Finding the biaxial strain in its plane that gives GeSnSb4Te8 (single layer) the wanted film height

At which biaxial strain in its plane does the film height of GeSnSb4Te8 (single layer) reach 10.69 Å, within 0.02 Å? To answer this, we ran PBEsol calculations in VASP 6.6.1. The available runs cover 0, +1, +2 and +4 %, and nothing in between or beyond.

A first calculation at 0 % comes out at 10.91 Å.

An extreme setting was tried first. The value there is too high. Only one direction is left open. Setting +1 % is run next. It yields 10.80 Å.

From the last two runs, a linear estimate gives roughly +2.0 %. The next run is at +2 %, the nearest available, and gives 10.69 Å.

That counts as a match for the target, and the search ends here after three runs.